At which pressure does the volume per atom of K (bcc) reach 11.6 Å³, within 0.4 Å³? Calculations with PBEsol in the unnamed code answer this. Only the settings 0, 3, 15, 30, 50, 75 and 100 GPa are available for calculation.

A first calculation at 0 GPa yields 70.8 Å³. So far the result is too high, and physics points the way: pressure lowers the volume per atom. The search therefore tries 15 GPa and obtains 30.0 Å³. Still short of the target, we push on to 30 GPa, which returns 21.3 Å³. A linear estimate from the last two results points to about 46.7 GPa. We run the closest setting, 50 GPa, and get 14.4 Å³. The last step went the right way but not far enough, so we move on to 75 GPa. It gives 12.4 Å³. That step helped but fell short, and the next run goes further, to 100 GPa, yielding 11.4 Å³. The value falls inside the tolerance around the target, which ends the search after six runs.